The question here is at which biaxial strain in the (111) plane the mean nearest-neighbour distance of NaF (rock salt) reaches 2.3583 Å, to within 0.0020 Å. We answer it with PBE calculations in VASP. Keep in mind that the search is limited to the settings -2, -1, 0, +1 and +2 %, because runs can only be carried out at these.

A first run at 0 % returns 2.3482 Å. The result so far is too low. Since stretching a crystal usually moves its atoms apart, the next setting should lie on the side that corrects this, so we ran +1 %, which gave 2.3586 Å. That is close enough to the target of 2.3583 Å, and no further runs were needed. In total the search took two runs.